Which of the 11 crystals of space group Pnma reaches a volume per atom of 44.95 Å³, within 0.50 Å³, follows from calculations with PBE in VASP, run for one candidate at a time.

Each candidate comes with a known mean atomic mass, given below.

```
candidate   mean atomic mass (u)
ErNiSi                     84.68
HoMnRh                    107.59
FeRhC                      56.92
SrNbO3                     45.70
LuCoSn                    117.54
Ba2Sn                     131.12
TaNiB2                     65.32
TiFe2Sn3Bi                103.52
NbAsO5                     35.40
TiCoSi                     44.96
TaMnP                      88.95
```

The search relies on a trend from earlier results for crystals of space group Pnma: where the mean atomic mass is higher, the volume per atom is mostly larger as well. Starting with SrNbO3, the search obtains 13.33 Å³. That is too low, so the next candidate has a higher mean atomic mass: LuCoSn, with a mean atomic mass of 117.54 u. It gives 19.18 Å³. Since the value lies below the target, the search picks Ba2Sn, whose mean atomic mass of 131.12 u is higher. It gives 45.05 Å³. The crystal therefore fits the target, which ends the search.